The task was to find which of 9 crystals of three elements had an electronic permittivity of 2.3, within 0.2. The electronic permittivity was calculated with PBEsol in VASP 6.6.1 for one candidate at a time.

The table below gives the minimum direct gap for each candidate, taken from calculations made earlier.

| candidate | minimum direct gap (eV) |
|---|---|
| HfPbO3 (cubic perovskite) | 2.4 |
| MgCN2 (I-42d) | 4.3 |
| MgTiO3 (cubic perovskite) | 2.2 |
| WSO6 (P4mm) | 1.4 |
| Hf2CN4 (P-3m1) | 2.6 |
| AlGa3P4 (Pmm2) | 1.5 |
| ScAsO4 (I-4) | 4.7 |
| CaMgF4 (P4/mmm) | 6.3 |
| ZrHf2O6 (C222) | 4.7 |

The choice of the next candidate followed earlier results for crystals of three elements, in which a larger minimum direct gap was mostly accompanied by a lower electronic permittivity. ZrHf2O6 was taken first, and its electronic permittivity came out at 2.7. With the result too high, we chose CaMgF4, whose minimum direct gap of 6.3 eV was larger. Its calculation gave 2.2. This crystal met the requirement, and no further candidates were checked.